### Finding the strain along [001] under uniaxial stress that gives VNiCu (Imm2) a target mean nearest-neighbour distance

For VNiCu (Imm2), the strain along [001] under uniaxial stress giving a mean nearest-neighbour distance of 2.5089 Å within 0.0050 Å is sought through PET-OMat-S calculations in UPET. The accessible settings are limited to -3, -1.5, 0, +1.5 and +3 %.

Initially, at −3 %, the value is 2.4431 Å.
Because stretching a crystal usually moves its atoms apart, a result that is too low points to 0 % as the next setting. This run gives 2.5109 Å.
After two runs, 0 % is found to give 2.5109 Å, which meets the target of 2.5089 Å.
The interpolated setting for exactly 2.5089 Å is about −0.09 %.